At which pressure does the band gap of BN (P6_3/mmc) reach 3.88 eV, within 0.02 eV? Calculations with r2SCAN+rVV10 in VASP answer this. Calculations can be run only at the settings 0, 1, 2 and 3 GPa, so the answer has to be taken from among these values.

The search starts at 0 GPa, with a result of 4.11 eV. The search began at the edge of the available settings, where the result came out too high. This leaves one direction open, and the run with 1 GPa gives 3.99 eV. Drawing a straight line through the two latest points puts the target at roughly 1.9 GPa. At 2 GPa, the nearest available setting, the result is 3.89 eV. The result lies within the tolerance, and the search stops here.